**The density of crystals that contain silicon and the search for a specified value**

The task is to identify which of 16 crystals that contain silicon has a density of 4.264 g/cm³, within 0.100 g/cm³. The density is calculated with r2SCAN+D3(BJ)-ATM in the unnamed plane-wave code, one candidate at a time. The following table gives the known mean atomic mass for every candidate.

```
candidate             mean atomic mass (u)
ZrSiO4 (P-42_1m)                      30.6
Mg3ZnSiSnO8 (R3m)                     29.5
SiGeO4 (Cmmm)                         27.5
Pt8SiGe3 (P4/mmm)                    150.6
SiGe5N8 (Pm)                          35.9
ZnSiO3 (R3c)                          28.3
NbSiAs (P4/nmm)                       65.3
Si3GeO8 (Cmmm)                        23.7
Ti3IrSi4 (Pm)                         56.0
LiSiNO (Pca2_1)                       16.3
TiSiO4 (P-42_1m)                      23.3
NbSiO4 (Cmmm)                         30.8
TaSiC2 (P3m1)                         58.3
Ti3MoSi2C6 (C2)                       30.6
Si2GeN4 (Imma)                        26.4
ZrTi2NbSi6Ge2 (C222)                  49.5
```

The choice of candidates is guided by earlier results for crystals that contain silicon, in which a higher mean atomic mass mostly accompanies a higher density.

1. The first calculation, for Ti3IrSi4, gives 6.561 g/cm³.
2. Since the result is too high, the search moves to a lower mean atomic mass. The candidate Mg3ZnSiSnO8, whose mean atomic mass is 29.5 u, gives 4.725 g/cm³.
3. A linear estimate from the two latest results gives a mean atomic mass of approximately 22.8 u. Of the candidates not yet calculated, TiSiO4 lies nearest at 23.3 u, and it yields 4.302 g/cm³.

This crystal therefore meets the target of 4.264 g/cm³, and the search concludes after three runs.